**Finding a target minimum optical phonon frequency among crystals that contain sulfur**

We search among 10 crystals that contain sulfur for one with a minimum optical phonon frequency of 48.7 cm⁻¹ within 3.0 cm⁻¹, computing one candidate after the other with PBEsol in VASP 6.6.1.

The table below lists the volume per atom for each candidate, taken from earlier calculations.

```
candidate,volume per atom (Å³)
ZnBeS2 (R3m),16.684
KCSN (Pbcm),20.498
Zn3SeS2 (Imm2),20.241
BeCuS2 (P-4m2),15.415
LiGeBS4 (I-4),18.703
Cd4Se3S (P-43m),27.336
Zn4TeS3 (P-4m2),21.239
Zn5SeS4 (Cm),19.834
ZnIn2S4 (spinel),21.180
ZrSO (P-4m2),18.931
```

We let earlier results guide the choice: for crystals that contain sulfur, the minimum optical phonon frequency is mostly lower where the volume per atom is larger.

First we compute ZnBeS2 and find a minimum optical phonon frequency of 111.1 cm⁻¹. Since the value is too high, we choose Zn4TeS3, with a larger volume per atom of 21.239 Å³, and obtain 48.8 cm⁻¹. With this the target 48.7 cm⁻¹ is reached, and this crystal is our answer. The search uses two runs.